Search among crystals that contain tin for a given longitudinal speed of sound

Goal: among 12 crystals that contain tin, find one with a longitudinal speed of sound of 3.7 km/s within 0.1 km/s. The longitudinal speed of sound is computed with PET-OMat-S in UPET for one candidate after another.

The mean atomic mass of each candidate is known in advance, as listed here.

```json
[
  {"candidate": "SiGe3Sn2", "structure": "P3m1", "mean atomic mass (u)": 80.6},
  {"candidate": "CuSn2", "structure": "fluorite", "mean atomic mass (u)": 100.3},
  {"candidate": "Sn3N4", "structure": "I-43d", "mean atomic mass (u)": 58.9},
  {"candidate": "InCuSn", "structure": "P3m1", "mean atomic mass (u)": 99.0},
  {"candidate": "Si2GeSnC2", "structure": "Imm2", "mean atomic mass (u)": 45.3},
  {"candidate": "Cd2Cu3AgSn2Se8", "structure": "C2", "mean atomic mass (u)": 87.0},
  {"candidate": "Ti3Nb3SnSb", "structure": "R3", "mean atomic mass (u)": 82.8},
  {"candidate": "Ni4CuAgSn2", "structure": "R-3m", "mean atomic mass (u)": 80.5},
  {"candidate": "InAuSn", "structure": "half-Heusler", "mean atomic mass (u)": 143.5},
  {"candidate": "Si8GeSn3", "structure": "Cm", "mean atomic mass (u)": 54.5},
  {"candidate": "Ti2CoCuSn2", "structure": "P3m1", "mean atomic mass (u)": 75.9},
  {"candidate": "CuSnTeSe", "structure": "R3m", "mean atomic mass (u)": 97.2}
]
```

Earlier results for crystals that contain tin show that those with a higher mean atomic mass mostly have a lower longitudinal speed of sound. This relation guides the choice among the candidates.

First run: InAuSn, giving 2.8 km/s. That is too low, so the next candidate should have a lower mean atomic mass. I chose CuSn2, whose mean atomic mass is 100.3 u. It gives 3.5 km/s. A straight line through the last two points gives a target mean atomic mass of roughly 88.0 u. Among those left, Cd2Cu3AgSn2Se8 is closest at 87.0 u, and its result is 3.7 km/s. That matches the target of 3.7 km/s, and the search ends after three runs.